The density across crystals that contain sulfur and the choice of a candidate

In this protocol the density of 14 crystals that contain sulfur is calculated one crystal after the other with PET-OMat-S in UPET until one of them reaches 6.94 g/cm³ within 0.20 g/cm³.

The following table lists the mean atomic mass of each candidate, which is already known.

| candidate | structure | mean atomic mass (u) |
|---|---|---|
| Sn5Te4S | I4/mmm | 113.60 |
| NaCrSeS | R3m | 46.50 |
| Li6Sb2Se5S | P1 | 50.86 |
| TiS2 | fluorite | 37.33 |
| CdHg5Te2Se2S2 | C2 | 132.72 |
| GaCuSeS | Cc | 61.08 |
| CsLaSn2S6 | P4/mmm | 70.16 |
| Mg2SeS | R3m | 39.91 |
| CeBiS2O | P4/nmm | 85.84 |
| ZnS | NiAs type | 48.72 |
| Ca2Mg2CdCuS6 | P31m | 41.42 |
| Na2S | P6_3/mmc | 26.01 |
| GaCo3SnS2 | R-3m | 61.34 |
| Cu2GeS3 | Cc | 49.32 |

Earlier results for crystals that contain sulfur show that those with a higher mean atomic mass mostly also have a higher density, and this guides the choice of the next candidate.

For Cu2GeS3, with which the search opens, the result is 4.36 g/cm³.

The result is below the target, so we continue with Sn5Te4S, a candidate with a higher mean atomic mass (113.60 u), and obtain 6.01 g/cm³.

Because the last result is too low, we move to CdHg5Te2Se2S2, whose mean atomic mass of 132.72 u is higher. The calculation yields 7.04 g/cm³.

With this value inside the tolerance, the crystal sought has been found, and the search ends after three runs.